A target mean nearest-neighbour distance among crystals of space group C2

Among 14 crystals of space group C2, we look for one with a mean nearest-neighbour distance of 2.721 Å, within 0.050 Å. The mean nearest-neighbour distance is calculated for one candidate at a time with PBE in VASP 6.6.1.

The following table shows the mean atomic mass of each candidate, a property available before the search begins.

```json
[
  {"candidate": "Ga6SbAs2P3", "mean atomic mass (u)": 65.24},
  {"candidate": "Al7InAs2P6", "mean atomic mass (u)": 39.96},
  {"candidate": "LiScAs2O7", "mean atomic mass (u)": 28.52},
  {"candidate": "GaIn10Pb", "mean atomic mass (u)": 118.76},
  {"candidate": "GaInAsP", "mean atomic mass (u)": 72.61},
  {"candidate": "Ga4In4Sb3As3P2", "mean atomic mass (u)": 86.89},
  {"candidate": "YInGe2O7", "mean atomic mass (u)": 41.91},
  {"candidate": "Ti3Si3S2O2", "mean atomic mass (u)": 32.40},
  {"candidate": "Al2Ga4AsP2N3", "mean atomic mass (u)": 42.65},
  {"candidate": "SiGeSn2O8", "mean atomic mass (u)": 38.84},
  {"candidate": "CdGe2SnO7", "mean atomic mass (u)": 44.40},
  {"candidate": "SiSn2CO8", "mean atomic mass (u)": 33.79},
  {"candidate": "Si4GeSn2CO16", "mean atomic mass (u)": 28.77},
  {"candidate": "Zn7Cu3", "mean atomic mass (u)": 64.83}
]
```

Among crystals of space group C2, a higher mean atomic mass has mostly gone together with a larger mean nearest-neighbour distance in earlier results, and the search makes use of this.

Starting with GaInAsP, we find a mean nearest-neighbour distance of 2.480 Å. To bring the value up toward the target, we take Ga4In4Sb3As3P2, with a higher mean atomic mass of 86.89 u. Its result is 2.570 Å. Joining the last two results with a straight line points to a mean atomic mass near 110.85 u. The closest remaining candidate is GaIn10Pb, at 118.76 u, which yields 3.293 Å. After three runs, the search comes up empty. The results point to a mean atomic mass somewhere between 86.89 u and 118.76 u for the wanted crystal, but no remaining candidate has one there. The nearest was Ga4In4Sb3As3P2, at 2.570 Å.